A search of crystals of two elements for a given effective electron mass

Which of 11 crystals of two elements has an effective electron mass of 0.73 mₑ, within 0.03 mₑ? To find out, the effective electron mass was calculated for one candidate after another with AM05 in SIESTA 5.4.2. The band gap of each candidate is already known from earlier calculations and is listed in the table below.

```
candidate  structure  band gap (eV)
Au2O3           Fdd2            0.7
Ag2Se          Pn-3m            1.5
CO2           P6_222            6.0
SiO2          P6_222            5.7
AlN         wurtzite            4.2
InP         wurtzite            0.7
GeO2          P6_222            2.8
Li3N          P6/mmm            1.0
PbTe       rock salt            0.8
SnO2          P6_222            1.7
Al2O3           C2/m            4.4
```

For crystals of two elements, earlier results suggest that a larger band gap usually goes with a larger effective electron mass. This trend helped to decide which candidate to try next. The search started with Al2O3, giving an effective electron mass of 0.38 mₑ. The value is below the target, so the next candidate has a larger band gap. This is CO2 (6.0 eV), which gives 1.16 mₑ. The last two results give a linear estimate of about 5.1 eV for the band gap. Among those left, SiO2 comes nearest at 5.7 eV, and its result is 0.73 mₑ. This is close enough to 0.73 mₑ to meet the tolerance, so this crystal is the one that was wanted.